The question is which biaxial strain in the (001) plane brings the Fermi velocity of MoSiC (I4mm) to 4.18 ×10⁵ m/s, within 0.02 ×10⁵ m/s. It is answered with LDA in CP2K. Structure relaxation was done with r2SCAN prior to the calculations listed here. Values are available at 0, +1, +2 and +3 %. Other settings have no entries.

We start at 0 %. This gives 4.64 ×10⁵ m/s. At the end setting of the first run, the value was too high. So the search can only move one way. +1 % comes next, with a result of 4.39 ×10⁵ m/s. By a straight line through the last two points, the target lies at about +1.8 %. Nearest setting: +2 %. Result: 4.29 ×10⁵ m/s. Drawing a straight line through the last two results puts the target near +3.1 %. The closest setting we can use is +3 %. The result is 4.17 ×10⁵ m/s. That is within the tolerance. In total the search took four runs.

The following table gives every run in order.

\begin{tabular}{lr}
\hline
strain (\%) & mean Fermi velocity (×10⁵ m/s) \\
\hline
0 & 4.64 \\
1 & 4.39 \\
2 & 4.29 \\
3 & 4.17 \\
\hline
\end{tabular}